Looking through arsenic-doped crystals that contain sulfur for a given maximum gap near the Fermi level

Goal: a maximum gap near the Fermi level of 0.7 eV, within 0.1 eV, among 12 arsenic-doped crystals that contain sulfur. The maximum gap near the Fermi level comes from PBE calculations in GPAW 26.7.0, one candidate at a time. The distance to the site's neighbours of each candidate is known from earlier calculations and is listed below.

```
candidate      crystal structure                                                              defect  mean distance to neighbours (Å)
Sn2SeS3                     Ima2                                          As-doped, cell of 24 atoms                            2.758
K2S                 antifluorite                                          As-doped, cell of 24 atoms                            3.357
GeS                            –                                   As-doped, sheet, cell of 32 atoms                            2.619
Zr2Hf2Si4Se3S               I4mm                                          As-doped, cell of 48 atoms                            2.716
SnBiSbS4                       –                                   As-doped, sheet, cell of 28 atoms                            2.909
Ga2SeS                         –                                   As-doped, sheet, cell of 32 atoms                            2.437
NaS2                       I-42d                                          As-doped, cell of 24 atoms                            2.207
ZnBeS2                      P3m1  As-doped, −3% biaxial strain in the (0001) plane, cell of 36 atoms                            2.256
LiGaS2                     I-42d                                          As-doped, cell of 32 atoms                            2.554
HfSeS                          –                                   As-doped, sheet, cell of 36 atoms                            2.641
ZnS                     wurtzite                                          As-doped, cell of 36 atoms                            2.420
Ge4Se3S                        –                                   As-doped, sheet, cell of 32 atoms                            2.569
```

Among arsenic-doped crystals that contain sulfur, the distance to the site's neighbours and the maximum gap near the Fermi level have mostly moved in opposite directions in earlier results: where the distance to the site's neighbours is larger, the maximum gap near the Fermi level is usually smaller. The search uses this as a guide.

Starting with As-doped GeS, the maximum gap near the Fermi level is 1.1 eV. The result is above the target. I turn to a crystal with a larger distance to the site's neighbours, As-doped Sn2SeS3 (2.758 Å), which gives 0.3 eV. The last two results, on a straight line, call for a distance to the site's neighbours near 2.689 Å. As-doped Zr2Hf2Si4Se3S comes closest with 2.716 Å and gives 0.2 eV. Against the tendency, As-doped Zr2Hf2Si4Se3S moved the value away from the target. Distance to the site's neighbours is clearly not all that counts. I continue. Since the value is too low, a smaller distance to the site's neighbours is needed. As-doped HfSeS has 2.641 Å and gives 0.7 eV. With this, the crystal that meets the target of 0.7 eV is found, and the search ends.